The question here is which of 11 crystals of space group R3 has a band gap of 3.100 eV, to within 0.100 eV. We calculate the band gap for one candidate at a time with AM05 in SIESTA.

The table below lists the formation energy for each candidate, taken from earlier calculations.

| candidate | formation energy (eV/atom) |
|---|---|
| Li2BiSbO6 | -1.339 |
| Li2ZrMoO6 | -2.467 |
| Ga2BN3 | -0.705 |
| Mg2GeSnO6 | -2.037 |
| Li2HfMoO6 | -2.492 |
| Cd2GeSnO6 | -1.361 |
| Mg2ZrGeO6 | -2.584 |
| Ga2InN3 | -0.433 |
| Li2BiAsO6 | -1.295 |
| La2YScO6 | -3.522 |
| Li2BiPO6 | -1.582 |

For crystals of space group R3, previous results suggest that the band gap is usually smaller when the formation energy is higher. This steers the search. The first candidate is Li2BiPO6, and its band gap comes out as 1.084 eV. The value falls short of the target, which points to a lower formation energy. The next candidate is Mg2ZrGeO6, with -2.584 eV/atom, giving 3.977 eV. The linear estimate from the last two results is a formation energy of about -2.280 eV/atom. The closest remaining candidate is Li2ZrMoO6, at -2.467 eV/atom, which gives 3.081 eV. That makes this the crystal we were after, and the search is complete.